Among 13 crystals of space group P3m1 that contain nitrogen, we want one whose shear modulus is 76.4 GPa, within 5.0 GPa. The shear modulus is calculated for each candidate in turn, with PET-OMat-S in UPET. We already have the formation energy of every candidate from earlier calculations. The table sums it up.

| candidate | formation energy (eV/atom) |
|---|---|
| GaIn2N3 | −0.08 |
| HfTi2CN2 | −1.50 |
| TiNbN | −1.11 |
| Zr2HfCN2 | −1.57 |
| HfMoN2 | −0.89 |
| TiNbN2 | −1.08 |
| InTlSbN | 0.24 |
| Y4AlGa3N8 | −1.00 |
| GaIn2AsN2 | 0.05 |
| Ti2NbCN2 | −1.30 |
| Hf3W3CN5 | −0.80 |
| NbVN2 | −0.81 |
| NbCrN2 | −0.62 |

Among crystals of space group P3m1 that contain nitrogen, those with a higher formation energy mostly have a lower shear modulus, judging by earlier results. That shapes which candidate we try. Our first run is on TiNbN2, which gives 37.1 GPa. Too low. Next is HfTi2CN2, whose formation energy is lower at −1.50 eV/atom, and it gives 163.4 GPa. Linear estimate from the last two results: a formation energy of about −1.21 eV/atom. Among the candidates left, Ti2NbCN2 is closest (−1.30 eV/atom) and gives 149.3 GPa. Since the value is too high, we try TiNbN, which has a higher formation energy of −1.11 eV/atom. Result: 83.3 GPa. Closing note on this search. The results so far, read together with the guiding rule, put the formation energy of the wanted crystal between −1.11 eV/atom and −1.08 eV/atom. Among the candidates not yet tried, none has a formation energy in that range. Nearest so far: 83.3 GPa, for TiNbN.